In this exercise, the share of Ge replaced by Si is varied until the longitudinal speed of sound of Co3NiGe2 (Pm) lies within 0.05 km/s of 6.17 km/s. The longitudinal speed of sound is calculated with MACE-MPA-0 in MACE. For this exercise, the available settings are limited to 25, 50, 75 and 100 %.

The search begins at 25 %, which gives 5.91 km/s.

Since the starting setting was an extreme one and its result came out too low, the search can only move in one direction. Trying 50 % gives 6.17 km/s.

Since this is within the tolerance, no further runs are needed. In total the search took two runs.